# Adjusting shear strain between [0001] and [1-100] to reach a set minimum optical phonon frequency in TiB2 (P6/mmm)

At which shear strain between [0001] and [1-100] would the minimum optical phonon frequency of TiB2 (P6/mmm) come to 479.2 cm⁻¹, within 2.0 cm⁻¹? This was determined by PBE calculations in VASP. Only the settings 0, +1.12, +2.25 and +3.38 % were available for the runs.

The first run, at +2.25 %, gave 489.7 cm⁻¹. Being too high, the first result alone did not indicate which way to move. A second run at +1.12 % gave 500.9 cm⁻¹. A straight line through the last two runs reached the target at about +3.3 %. The nearest setting available was +3.38 %, which gave 478.5 cm⁻¹. The tolerance was met at this point, and the search ended.